# Matching a required change in volume per atom within a set of point defects in crystals that contain sulfur

The question is which of 10 point defects in crystals that contain sulfur has a change in volume per atom of 0.353 %, within 0.070 %. The change in volume per atom is calculated for one candidate at a time with PBEsol in VASP. For each candidate, distance to the site's neighbours is already known from earlier calculations and is listed here:

<table>
<tr><th>candidate</th><th>crystal structure</th><th>defect</th><th>mean distance to neighbours (Å)</th></tr>
<tr><td>Ag3PS4</td><td>Pmn2_1</td><td>Se-doped, cell of 32 atoms</td><td>2.224</td></tr>
<tr><td>ZrSiS</td><td>P4/nmm</td><td>Sn-doped, −2.4% biaxial strain in the (001) plane, cell of 24 atoms</td><td>2.811</td></tr>
<tr><td>Cd4TeS3</td><td>P3m1</td><td>Cl-doped, cell of 32 atoms</td><td>2.768</td></tr>
<tr><td>Li2FeP2S6</td><td>P312</td><td>16.7% Te</td><td>2.422</td></tr>
<tr><td>TaBiSN2</td><td>P-6m2</td><td>25% Pb</td><td>2.371</td></tr>
<tr><td>NbPbS2</td><td>P6_3/mmc</td><td>6.25% Se</td><td>2.573</td></tr>
<tr><td>ZrHfS4</td><td>P2_1/m</td><td>Sb-doped, cell of 24 atoms</td><td>2.671</td></tr>
<tr><td>NiS</td><td>NiAs type</td><td>5.56% Cr</td><td>2.430</td></tr>
<tr><td>Hf2Sn2TeS7</td><td>Cm</td><td>Sb-doped, cell of 24 atoms</td><td>2.610</td></tr>
<tr><td>Cd5Te4S</td><td>R3m</td><td>Tl-doped, cell of 30 atoms</td><td>2.885</td></tr>
</table>

Among point defects in crystals that contain sulfur, distance to the site's neighbours and change in volume per atom mostly rise together according to earlier results. This trend was used to pick the next candidate. Starting with NiS with 5.56% Cr, a value of 0.557 % is found. Too high a value is obtained, so the search moves to a smaller distance to the site's neighbours. Li2FeP2S6 with 16.7% Te, at 2.422 Å, gives 8.358 %. Against expectation from distance to the site's neighbours, the result for Li2FeP2S6 with 16.7% Te is further off. Thus distance to the site's neighbours is not all that counts, and the search proceeds. To bring the result down, Se-doped Ag3PS4 was tried, having a smaller distance to the site's neighbours of 2.224 Å. It gives 0.066 %. This is too low, so a crystal with a larger distance to the site's neighbours is taken next: TaBiSN2 with 25% Pb, with a distance to the site's neighbours of 2.371 Å. It gives 0.341 %. The search therefore stops here, since this is the crystal that was sought.